Screening films that contain gallium by their band gap

We have 11 films that contain gallium. We want one with a band gap of 0.95 eV, give or take 0.06 eV. Each candidate is calculated separately with r2SCAN in VASP 6.6.1.

Earlier calculations give the mean nearest-neighbour distance of each candidate. The table below lists these values.

```
candidate,crystal structure,film,mean nearest-neighbour distance (Å)
Ga6SbAs5(10-10),P31m,12.1 Å,2.45
AlGa2InP4(010),Cm,5.9 Å,2.35
NaGa4(100),I4/mmm,8.4 Å,2.67
GaRu3(100),I4/mmm,7.4 Å,2.55
MgGaIn2(110),I-4m2,8.8 Å,3.05
Ga3Sb2As(100),I-4m2,8.5 Å,2.55
Ga3In2SbAs4(100),I-4m2,4.2 Å,2.47
Ga3As2P(010),Imm2,5.9 Å,2.39
Al2GaAs3(010),Imm2,18.3 Å,2.44
GaAlSb2(010),Pmc2_1,15.0 Å,2.65
GaIn2SbAs2(010),Cm,4.3 Å,2.52
```

Earlier results for films that contain gallium show a trend. Those with a larger mean nearest-neighbour distance mostly have a smaller band gap. We use this to guide our choice.

The first candidate is Ga3In2SbAs4(100). Its band gap comes out as 0.86 eV.

The target is higher than this. We move to a crystal with a smaller mean nearest-neighbour distance. That is Al2GaAs3(010), at 2.44 Å. The result is 1.29 eV.

The result is above what we want. We turn to Ga6SbAs5(10-10), which has a larger mean nearest-neighbour distance of 2.45 Å. Its calculation gives 1.29 eV.

This search ends without finding the wanted crystal. The results so far narrow the mean nearest-neighbour distance down to a range. The search rule narrows it in the same way. That range runs from 2.45 Å to 2.47 Å. No untried candidate has a mean nearest-neighbour distance inside it. The closest we came was Ga3In2SbAs4(100), at 0.86 eV.